Which of 10 bismuth-doped crystals has a change in volume per atom of 2.756 %, within 0.100 %? The change in volume per atom is calculated with PBE in GPAW 26.7.0, one candidate at a time.

Earlier calculations give the distance to the site's neighbours of each candidate, listed in the table below.

```
candidate,crystal structure,defect,mean distance to neighbours (Å)
Ge,Pm-3m,"Bi-doped, cell of 32 atoms",2.8895
Si2Ge,C2/m,"Bi-doped, cell of 24 atoms",2.6708
Si7Ge,Pm,"Bi-doped, cell of 32 atoms",2.6748
SiGeSn2O8,Cmmm,"Bi-doped, cell of 24 atoms",2.1782
BaLi4Se2I2,P4/mmm,"Bi-doped, cell of 36 atoms",2.7721
TaSiC2,P3m1,"Bi-doped, cell of 36 atoms",2.3000
Ge3N4,P6_3/m,"Bi-doped, cell of 28 atoms",2.1582
SiGe4,R-3m,"Bi-doped, cell of 30 atoms",2.7409
Sn2SeS3,Ima2,"Bi-doped, cell of 24 atoms",3.0917
Ca3TeC,Pm-3m,"Bi-doped, cell of 35 atoms",3.5183
```

We can be guided by a trend seen before in bismuth-doped crystals: those with a larger distance to the site's neighbours mostly have a smaller change in volume per atom. The first candidate is Bi-doped Ca3TeC, and its change in volume per atom comes out as -0.206 %. The result is below the target. The next candidate should have a smaller distance to the site's neighbours, so we take Bi-doped TaSiC2 (2.3000 Å) and obtain 3.158 %. This is too high, so we turn to a crystal with a larger distance to the site's neighbours: Bi-doped Si2Ge, with 2.6708 Å. It gives 2.606 %. After three runs, the search ends without finding the crystal. The rule we followed and the values already computed point to a distance to the site's neighbours somewhere between 2.3000 Å and 2.6708 Å. None of the remaining candidates lies in that window. Of all the results, that of Bi-doped Si2Ge came closest, at 2.606 %.